### Search over share of Ba replaced by Sr for a chosen density of Ba3HfTi2O9 (P-3m1)

PBE calculations in GPAW 26.7.0 are used to find the share of Ba replaced by Sr at which Ba3HfTi2O9 (P-3m1) has a density of 6.74 g/cm³, to within 0.04 g/cm³. Calculations can be done at 0, 33.3, 66.7 and 100 % only.

Initial setting 33.3 % gives 6.42 g/cm³. Below target. To find the direction, a second run at 100 %: 5.83 g/cm³. Wrong direction. Next run on the other side, at 0 %: 6.72 g/cm³. That lies close enough to the target of 6.74 g/cm³, and the search stops here after three runs.